Finding a target minimum direct gap among crystals that contain sodium

This search looks for a crystal with a minimum direct gap of 4.9 eV, within 0.2 eV, among 11 crystals that contain sodium. Each candidate in turn gets a PBE calculation in Quantum ESPRESSO. We already know the mean atomic mass of each candidate. The values follow.

```
candidate   structure  mean atomic mass (u)
NaLiTa2O6        Cmmm                    49
NaAgGeO3         Pmm2                    42
NaLiAs2F12       R-3m                    25
NaLaHf2O6       I-42m                    61
Na3AuO2          R-3c                    50
NaYO2            R-3m                    36
NaReS4       I4_1/amd                    56
NaLiCu2Te2      P-3m1                    69
NaBr        rock salt                    51
NaHgAsS3           Cc                    66
K2NaCl3        I4/mmm                    35
```

Among crystals that contain sodium, a higher mean atomic mass mostly goes with a smaller minimum direct gap, according to earlier results. The search uses this to choose among the candidates.

A calculation on NaAgGeO3 opens the search and returns 0.7 eV.

To bring the result up toward the target, we choose a lower mean atomic mass: NaLiAs2F12 with 25 u, giving 4.8 eV.

That identifies the crystal in question, which ends the search after two runs.